### Screening films with (001) faces for a given ionisation energy

The search covers 11 films with (001) faces, with the goal of an ionisation energy of 6.506 eV to within 0.200 eV. Candidates are calculated one by one with PBEsol as implemented in VASP. Values of the mean nearest-neighbour distance for the candidates are known from earlier calculations and are collected below.

```
candidate      crystal structure                     film  mean nearest-neighbour distance (Å)
MgSiO3(001)                 C2/m                    5.5 Å                                 1.69
IrSi(001)                  P2_13                    4.7 Å                                 2.39
SiO2(001)               P4_12_12                    5.2 Å                                 1.57
Na3PSeS3(001)                  –  14 Å, Se at the surface                                 2.37
NaPF6(001)                 Fm-3m                    3.9 Å                                 1.71
SiGeO4(001)                   C2                   19.0 Å                                 1.65
NaSb(001)                 P2_1/c                   16.4 Å                                 3.03
BaZrS3(001)                 Pnma                    6.9 Å                                 2.55
MgHf2O5(001)                Cmcm                   15.5 Å                                 1.97
MgGeO3(001)                 C2/c                    5.1 Å                                 1.79
Sr2PdO3(001)                   –  13 Å, Sr at the surface                                 2.17
```

Earlier results for films with (001) faces indicate that the mean nearest-neighbour distance and the ionisation energy mostly move in opposite directions. Candidates with a larger mean nearest-neighbour distance are therefore expected to have a lower ionisation energy.

Starting with NaPF6(001), the search obtains an ionisation energy of 9.117 eV.

Because the last result is too high, the search moves to a crystal with a larger mean nearest-neighbour distance, namely Na3PSeS3(001) (2.37 Å). The result is 5.780 eV.

A straight line fitted to the previous two results reaches the target at a mean nearest-neighbour distance of about 2.23 Å. Of those not yet calculated, Sr2PdO3(001) (2.17 Å) comes nearest and yields 2.808 eV.

With Sr2PdO3(001), the result moves away from the target rather than toward it. The mean nearest-neighbour distance is evidently not all that counts, and further candidates are needed. Since the result is below the target, a crystal with a smaller mean nearest-neighbour distance is chosen next. This is MgGeO3(001), whose mean nearest-neighbour distance is 1.79 Å, and its result is 6.394 eV.

That result is within the tolerance, so this is the crystal that was sought.